Here the goal is a minimum direct gap of 1.469 eV for ZnO (zinc blende), to within 0.010 eV, by adjusting the thickness of a film with (110) faces. I did the calculations with r2SCAN in VASP. Runs are only possible at 6.4, 8.1, 9.7 and 11.3 Å, so I'll stick to those.

At 6.4 Å the first calculation gives 1.713 eV. With the first run placed at one end of the range of settings and its result too high, all remaining candidates lie on a single side. Among them, 9.7 Å comes next, and it gives 1.525 eV.

That step went the right way but not far enough, so I went further, to 11.3 Å. It gives 1.468 eV. This is close enough to 1.469 eV, so no further runs were needed.